Which strain along [010] under uniaxial stress gives NiRuWMo (Pmm2) a Fermi velocity of 3.593 ×10⁵ m/s, to a tolerance of 0.004 ×10⁵ m/s? Runs with rSCAN in VASP settle the question. All structures used here had first been relaxed with r2SCAN. Results can be obtained at -1.6, -0.8, 0, +0.8 and +1.6 % and at no other setting.

A first run at 0 % gives 3.557 ×10⁵ m/s. This is too low, and a single run cannot show which way to move, so a second run is made at -1.6 %. It gives 3.462 ×10⁵ m/s. Linear estimation from the last two runs suggests +0.61 %. Taking the nearest available setting, +0.8 %, one obtains 3.585 ×10⁵ m/s. The last step went the right way but not far enough, so the next run is at +1.6 %, further on. It gives 3.595 ×10⁵ m/s. This falls within the tolerance of the target, so the search ends.